Here I looked for the pressure that gives PbTiO3 (P4mm) a mean nearest-neighbour distance of 2.017 Å, allowing a deviation of 0.001 Å. All runs used PBEsol in VASP 6.6.1. Since the calculations can only be done at 0, 2.5, 5, 7.5 and 10 GPa, the question really comes down to which of these settings gets closest.

The first run, at 0 GPa, gives 1.999 Å. Starting at an extreme setting has a useful consequence here: the value was too low, so every remaining candidate lies on the same side. The next run used 5 GPa and returned 2.014 Å. This is closer, but still short of the target. So I went on to 10 GPa, which gives 2.020 Å. From the last two runs, a linear estimate gives about 7.5 GPa. Taking the nearest available setting, 7.5 GPa, the result is 2.017 Å. This is close enough to the target of 2.017 Å, and the search ends after four runs.